## Picking one of the crystals of space group P-6m2 that contain carbon by its density of states near the Fermi level

We search 9 crystals of space group P-6m2 that contain carbon for one with a density of states near the Fermi level of 0.344 states/eV per atom, give or take 0.020 states/eV per atom, running LDA in Quantum ESPRESSO for one candidate at a time. Earlier calculations give the volume per atom for each candidate, listed in the table below.

| candidate | volume per atom (Å³) |
|---|---|
| Na2Hg2SeC | 20.766 |
| MnPd3B2C2 | 9.927 |
| MnNi3B2C2 | 7.847 |
| Sc2CO | 13.315 |
| Ga2CO | 11.279 |
| MnAu3B2C2 | 11.453 |
| In2CO | 14.818 |
| MnRh3B2C2 | 9.275 |
| CrBC | 7.057 |

Within crystals of space group P-6m2 that contain carbon, earlier results show that a larger volume per atom mostly means a lower density of states near the Fermi level. The search relies on this rule for these crystals only. MnNi3B2C2 goes first, with a density of states near the Fermi level of 0.599 states/eV per atom. The result lies above the target. Next is Sc2CO, whose volume per atom is larger (13.315 Å³), and it yields 0.092 states/eV per atom. Linear estimate: a volume per atom of about 10.597 Å³. Nearest remaining candidate: MnPd3B2C2 (9.927 Å³). Result: 0.358 states/eV per atom. That settles it. This crystal is the one sought, found after three runs.